Which of 12 films that contain niobium has a work function of 3.81 eV, within 0.06 eV? The work function is calculated with PBE in Quantum ESPRESSO 7.5 for one candidate at a time.

The mean nearest-neighbour distance of each candidate is known from earlier calculations and is listed below.

```
candidate       crystal structure                    film  mean nearest-neighbour distance (Å)
Nb2Co3Ir3(111)                  –  9 Å, Co at the surface                                2.563
Ti3NbN4(110)               P4/mmm                  10.8 Å                                2.081
Zr2NbN3(10-10)                  –  8 Å, Nb at the surface                                2.213
NbW2Mo3(010)                 Amm2                   9.0 Å                                2.695
Nb3Te4(0001)               P6_3/m                   9.1 Å                                2.755
Ti3Nb(100)                 I4/mmm                   6.0 Å                                2.727
NbW2Si6(001)                 C2/m                   9.0 Å                                2.537
NbVN2(11-20)                 P3m1                   7.8 Å                                1.911
TiNbO4(100)                 I-4m2                   7.8 Å                                1.888
Nb2VCN2(001)               I4/mmm                   6.7 Å                                2.092
TaNbC2(11-20)               P-6m2                   4.7 Å                                2.089
NbN(11-20)                WC type                  10.3 Å                                2.171
```

Among films that contain niobium, a larger mean nearest-neighbour distance has mostly gone with a larger work function in earlier results, and this guides the search.

To begin with, TaNbC2(11-20) is calculated and yields 4.15 eV. That is too high, so a crystal with a smaller mean nearest-neighbour distance comes next: TiNbO4(100), whose mean nearest-neighbour distance is 1.888 Å. It gives 3.82 eV. The crystal thus meets the target within the tolerance, and the search ended.